### Which of the crystals of space group Pmm2 reaches a target formation energy

The target is a formation energy of −3.3612 eV/atom, with a tolerance of 0.1000 eV/atom. We compute candidates from 11 crystals of space group Pmm2 one after the other, using PBEsol in CP2K 2026.2. Earlier calculations give the mean nearest-neighbour distance for every candidate, as the following table shows.

```
candidate	mean nearest-neighbour distance (Å)
TaVN2	2.125
CoPtW2	2.671
Sr2ZrTiO6	2.089
Ti2PdPtSiGe	2.536
Ba2HfTiO6	2.143
Zr2PdPtSiGe	2.627
BaHf2PbO6	2.197
NbWC2	2.200
Hf2PdPtSiGe	2.613
Al2In2SbAsP2	2.504
TiWSiGe	2.617
```

For crystals of space group Pmm2, earlier results link a larger mean nearest-neighbour distance with a higher formation energy in most cases. The next choice relies on this. The first candidate is Zr2PdPtSiGe, and its formation energy comes out as −0.9525 eV/atom. Since the result is too high, we go to a smaller mean nearest-neighbour distance: BaHf2PbO6, at 2.197 Å, gives −3.1192 eV/atom. Drawing a straight line through the last two results, we expect the target at a mean nearest-neighbour distance of about 2.149 Å. The nearest candidate left is Ba2HfTiO6 (2.143 Å), which yields −3.3753 eV/atom. The value meets the target of −3.3612 eV/atom within the tolerance, so this crystal is the one we want.